This search aimed to find, among 9 crystals of space group Pmm2, one whose minimum direct gap came within 0.200 eV of 4.778 eV. Each candidate was calculated in turn with G0W0@PBEsol using VASP 6.6.1. These calculations were based on structures that had earlier been relaxed with PBEsol.

For all candidates, the mean atomic mass had already been established. It is listed below.

```
candidate,mean atomic mass (u)
BaHf2PbO6,79.8
SrCaPI,71.4
ZrHfTi2O8,41.1
ZrSnPb2O6,72.0
GaInAsP,72.6
Ca2ZrSnO6,38.6
Ti2AlTlS6,51.9
AlInSbP,73.6
AlInSbAs,84.6
```

Among crystals of space group Pmm2, earlier results had shown that a higher mean atomic mass was mostly accompanied by a smaller minimum direct gap. I used this to choose the next candidate.

For the first candidate, ZrHfTi2O8, the calculation gave a minimum direct gap of 4.012 eV.

This was too low, so a crystal with a lower mean atomic mass was tried next: Ca2ZrSnO6, with a mean atomic mass of 38.6 u. It gave 4.818 eV.

It was thus the crystal the search had aimed at, and no further candidates were examined.